There are 12 crystals of space group P-4m2 that contain nitrogen. We need one with an elastic constant C44 of 36.50 GPa within 6.00 GPa. Each candidate is run separately with r2SCAN in VASP 6.6.1.

Earlier calculations give the mean nearest-neighbour distance of each candidate:

```
candidate,mean nearest-neighbour distance (Å)
Sc2AlInN4,2.046
Al2GaInN4,1.940
KYCdN2,2.463
Y2AlInN4,2.122
Al2PN,2.061
CsYCdN2,2.515
In2SbN,2.393
GaBN2,1.708
AlInB2N4,1.737
KMgScN2,2.304
In2AsN,2.334
Ga2PN,2.105
```

Earlier results on crystals of space group P-4m2 that contain nitrogen are used here. In that group, the elastic constant C44 is mostly lower where the mean nearest-neighbour distance is larger.

Start: Y2AlInN4, with an elastic constant C44 of 51.21 GPa. The result is above target. We move to a larger mean nearest-neighbour distance and pick In2AsN (2.334 Å). Result: 40.38 GPa. This is the crystal that was looked for. The search ends after two runs.